This search goes through 12 crystals of three elements until one reaches a formation energy of -2.155 eV/atom within 0.100 eV/atom. Calculations use r2SCAN+D3(BJ)-ATM in the unnamed code, one candidate at a time. The volume per atom of each candidate is known from earlier calculations:

| candidate | structure | volume per atom (Å³) |
|---|---|---|
| TiWO4 | P-6m2 | 11.39 |
| Sr2TiO4 | I4/mmm | 13.49 |
| YSc2N3 | Cmcm | 12.45 |
| Sc6TeO12 | R-3 | 11.28 |
| ZrHfO4 | P2/c | 14.12 |
| Zn2SnO4 | spinel | 11.44 |
| LiInTe2 | I-42d | 32.71 |
| ScInN2 | P3m1 | 14.82 |
| Cd4TeSe3 | P3m1 | 30.00 |
| GaInTe3 | R32 | 29.90 |
| AsPO4 | Cmcm | 12.01 |
| ThSiO4 | I4_1/amd | 13.42 |

Among crystals of three elements, a larger volume per atom has mostly gone with a higher formation energy in earlier results. The search uses this to pick candidates.

1. For TiWO4, the first candidate, the calculated formation energy is -2.373 eV/atom.
2. Too low. The next candidate, YSc2N3, has a larger volume per atom of 12.45 Å³ and gives -2.112 eV/atom.

This crystal matches the target of -2.155 eV/atom, and the search ends after two runs.